The question here is which of 11 crystals that contain lanthanum has an effective hole mass of 1.89 mₑ, within 0.05 mₑ. The effective hole mass was calculated with PBEsol in Quantum ESPRESSO, for one candidate at a time. Below, the candidates are listed together with their band gap from earlier calculations.

```
candidate	structure	band gap (eV)
LaScHf2O7	C2	4.1
La2MgSiO6	R-3	4.0
KLaHf2S6	P4/mmm	0.4
LaYAl2Se6	R32	0.7
La4Y2O9	C2/m	3.8
LaScAl2O6	Imm2	3.7
La3Y3TaNbO14	P1	3.2
LaY3O6	R3	4.2
KLaC2O6	Cm	4.1
La2SnPbO6	R-3	2.3
LaSF	P4/nmm	1.3
```

For crystals that contain lanthanum, earlier results indicate that the effective hole mass is mostly larger where the band gap is larger. The choice of candidates follows this trend.

A first calculation for La2SnPbO6 gives 1.73 mₑ.

Since the result is too low, we moved to a larger band gap and calculated La3Y3TaNbO14 (3.2 eV), obtaining 1.88 mₑ.

With this result, the crystal is identified after two runs.